Screening of crystals that contain aluminium for a target band gap

Among 11 crystals that contain aluminium, a crystal with a band gap of 1.25 eV (tolerance 0.20 eV) was sought. Each candidate was calculated in turn with WC in SIESTA 5.4.2. Before these calculations, all structures were relaxed with r2SCAN.

Known values of the mean atomic mass for the candidates are tabulated below.

```
candidate     structure  mean atomic mass (u)
YAlO3              R-3c                    33
AlGaIn2P4           R3m                    56
TaAlSiC             R3m                    62
YSc2AlSi4O14         C2                    25
Ti3Al2Mo3C4        P3m1                    44
V2AlC               R3m                    35
Sc2AlInN4          Cmmm                    36
Ti2AlCuO6            R3                    28
AlGaIn2Sb4          R3m                   102
Sc2Al3InN6        P-3m1                    31
TiNbAl6            C2/m                    38
```

Among crystals that contain aluminium, earlier data showed mean atomic mass and band gap mostly moving in opposite directions: a higher mean atomic mass usually meant a smaller band gap. Candidates were picked accordingly.

Run one was done for YSc2AlSi4O14 and gave 4.12 eV. Too high. The next candidate, TaAlSiC, had a higher mean atomic mass (62 u) and gave 0.00 eV. A straight line through the last two results put the target at a mean atomic mass of about 51 u. Of the remaining candidates, AlGaIn2P4 came nearest (56 u) and gave 0.96 eV. Too low. The next candidate, Ti3Al2Mo3C4, had a lower mean atomic mass (44 u) and gave 0.00 eV. Ti3Al2Mo3C4 did not follow the rule of thumb: its result moved away from the target. The mean atomic mass alone was therefore not decisive, and further candidates were calculated. To bring the value up, a lower mean atomic mass was needed. Ti2AlCuO6, at 28 u, was calculated and returned 1.11 eV. The result met the target of 1.25 eV within the tolerance, so this was the crystal being sought.